Which of 15 crystals that contain yttrium has a maximum zone-centre phonon frequency without LO shift of 189.19 cm⁻¹ within 20.00 cm⁻¹? To answer this, the maximum zone-centre phonon frequency without LO shift was calculated candidate by candidate using PET-OMat-S in UPET 0.3.1.

The table below lists the bulk modulus of each candidate as known from earlier calculations.

```
candidate     structure  bulk modulus (GPa)
Y2ScInN4            R3m              161.90
Y3In4N7            C2/m              151.28
NaYNi4Si2         P-6m2               61.86
YNi3         Cu3Au type              117.87
YSc2Al2N5           R3m              198.12
YRu3Pb2          P6/mmm              123.36
CsYSn2O6         P4/mmm              137.35
SrYFe2O5         P4/mmm              119.07
ErYCdHg           F-43m               59.39
YInN2              P3m1              107.15
YSc2InN4           Cmmm              167.58
YPtSn      half-Heusler               83.78
YGa3         Cu3Au type               60.46
LaYB8C4          I4/mmm              218.29
SrY2Si2            P4mm               29.14
```

Earlier results for crystals that contain yttrium show that those with a higher bulk modulus mostly have a higher maximum zone-centre phonon frequency without LO shift. This trend guided the choice of candidates.

Starting with YRu3Pb2, the maximum zone-centre phonon frequency without LO shift comes out as 226.20 cm⁻¹. Since the value exceeds the target, YNi3 was taken next because of its lower bulk modulus of 117.87 GPa. The result is 231.55 cm⁻¹. YNi3 moved the result away from the target. The bulk modulus thus does not fully govern the outcome, and the search was continued. To lower the result, a candidate with a lower bulk modulus was selected: YInN2, with 107.15 GPa. It gives 519.72 cm⁻¹. Against the rule of thumb, YInN2 lies further from the target. Other factors than the bulk modulus evidently matter. The search continues. To lower the result, a candidate with a lower bulk modulus was selected: ErYCdHg, with 59.39 GPa. It gives 119.14 cm⁻¹. Linear estimate: a bulk modulus of about 67.74 GPa. Nearest remaining candidate: NaYNi4Si2, with 61.86 GPa. Result: 380.58 cm⁻¹. The result is too high. The next candidate, YGa3, has a lower bulk modulus (60.46 GPa) and gives 192.96 cm⁻¹. This crystal is the one sought, and the search ends after six runs.